A target bulk modulus among crystals of space group C2 that contain oxygen

Task: among 14 crystals of space group C2 that contain oxygen, find one whose bulk modulus is 128.87 GPa, within 5.00 GPa. Candidates are computed one after another. We use MACE-MPA-0 in MACE 0.3.16. The table gives the formation energy for each candidate. These values come from earlier calculations.

```
candidate    formation energy (eV/atom)
Ta3NbGa4O16                      -2.552
Li4ZrTiO6                        -2.790
YScTa2O8                         -3.351
LaYTaNbO8                        -3.345
Na3LiAl4O8                       -2.742
LuTaO4                           -3.411
Mg3ZnHg2O6                       -1.728
LaYTa2O8                         -3.422
Si3CO8                           -2.431
Si2TeO3                          -2.021
SiGe2SnO8                        -2.011
Lu3Y3Ta2O14                      -3.598
Si2SnCO8                         -2.041
InB3O6                           -2.358
```

We limit the rule to crystals of space group C2 that contain oxygen. For these, earlier results show that a higher formation energy mostly means a lower bulk modulus. The next candidate is chosen accordingly.

First candidate: YScTa2O8, with a bulk modulus of 156.50 GPa.

This is too high. So a crystal with a higher formation energy comes next. That is Li4ZrTiO6, with a formation energy of -2.790 eV/atom. It gives 113.84 GPa.

This is too low. So a crystal with a lower formation energy comes next. That is LaYTaNbO8, with a formation energy of -3.345 eV/atom. It gives 127.98 GPa.

This crystal is the one we were looking for. The search ends.